# Target density for PdAs2O6 (P-31m): scan of biaxial strain in the (10-10) plane

The density of PdAs2O6 (P-31m) is to reach 6.200 g/cm³ within 0.007 g/cm³. The biaxial strain in the (10-10) plane needed is found by calculations with r2SCAN in VASP. Of all settings, only -1, -0.5, 0, +0.5 and +1 % can be used for runs.

First run at 0 % gives 6.161 g/cm³. As stretching a crystal usually lowers its density, a value that is too low points to -1 %. That run gives 6.234 g/cm³.

The last two runs, joined by a straight line, put the target near -0.53 %. At -0.5 %, the closest setting available: 6.198 g/cm³. That matches 6.200 g/cm³ within tolerance, and the search stops here, after three runs.

Below are all runs, in the order they were made.

| strain (%) | density (g/cm³) |
|---|---|
| 0 | 6.161 |
| -1 | 6.234 |
| -0.5 | 6.198 |